Which of the point defects in crystals that contain zirconium meets the defect formation energy target

Target: a defect formation energy of 3.6 eV, within 0.2 eV, among 10 point defects in crystals that contain zirconium. Calculations run one candidate at a time, with r2SCAN+D3(BJ) in the unnamed plane-wave code.

Each candidate and its maximum shift of a host atom, computed earlier:

| candidate | crystal structure | defect | max. shift of a host atom (Å) |
|---|---|---|---|
| ZrTi4N5 | C2/m | Ti vacancy (site 1 of 2), cell of 29 atoms | 0.1 |
| Zr3Te2S4 | P3m1 | S vacancy (site 2 of 4), cell of 35 atoms | 0.1 |
| Zr3PtTe4S4 | Pm | Zr vacancy (site 2 of 3), cell of 23 atoms | 2.2 |
| Zr2SeS3 | P3m1 | Se-on-S antisite (site 3 of 3), cell of 54 atoms | 0.0 |
| ZrTiSe2S2 | P3m1 | Zr vacancy, cell of 23 atoms | 1.1 |
| ZrHfTe2S2 | P3m1 | Hf-on-Zr antisite, cell of 24 atoms | 0.0 |
| ZrHf2Se6 | C2/m | Se vacancy (next to 1 Hf and 2 Zr), cell of 26 atoms | 0.4 |
| ZrHfTe2Se2 | P3m1 | Zr-on-Hf antisite, cell of 24 atoms | 0.0 |
| ZrHf2N4 | Cmcm | Hf-on-Zr antisite, cell of 42 atoms | 0.0 |
| ZrSeS | P3m1 | S-on-Se antisite (site 2 of 3), cell of 36 atoms | 0.0 |

In point defects in crystals that contain zirconium, maximum shift of a host atom is a useful guide, since earlier results mostly pair a larger maximum shift of a host atom with a higher defect formation energy.

First candidate: the Ti vacancy in ZrTi4N5, with a defect formation energy of 3.1 eV. Since the value is too low, the Se vacancy in ZrHf2Se6 is tried next for its larger maximum shift of a host atom of 0.4 Å. It gives 3.7 eV. Found after two runs: this crystal is within the tolerance of the target value.